The task is to find, among 14 crystals of space group Amm2 that contain tin, a crystal whose density is 8.16 g/cm³ to within 0.20 g/cm³. I run r2SCAN calculations in the unnamed plane-wave code for one candidate after another. For every candidate I already know the mean atomic mass, as the following table shows.

| candidate | mean atomic mass (u) |
|---|---|
| WSnO5 | 55 |
| SnH5CI3N2 | 45 |
| SiGe3SnPb2C | 99 |
| Ga4SiSnO10 | 37 |
| Si5Sn | 43 |
| NiCu2Sn | 76 |
| NbSn2BiO6 | 64 |
| InAgSn | 114 |
| Au4SnPbP4 | 124 |
| SnAs2H5CI3 | 56 |
| SnPN3 | 38 |
| In4SiSnO10 | 48 |
| Al4SiSnO10 | 26 |
| Hf2SnPbO6 | 78 |

Among crystals of space group Amm2 that contain tin, a higher mean atomic mass mostly goes with a higher density, as earlier results show. This tells me which candidate to try.

1. First I calculate SnH5CI3N2, which gives 3.45 g/cm³.
2. That is too low, so I turn to a crystal with a higher mean atomic mass: InAgSn, whose mean atomic mass is 114 u. It gives 8.19 g/cm³.

That matches the target of 8.16 g/cm³, and I stop after two runs.